The task is to find the biaxial strain in the (110) plane that brings the mean nearest-neighbour distance of Ta4Co2WMo (P4/mmm) to 2.7464 Å, within 0.0005 Å. Each run uses EAM in LAMMPS. Runs are possible at 0, +0.75, +1.5 and +2.25 % only.

A first run at +1.5 % returns 2.7501 Å.

So far the result is too high, and stretching a crystal usually moves its atoms apart. The next run therefore uses +0.75 % and yields 2.7467 Å. With this result inside the tolerance, the search concludes after two runs.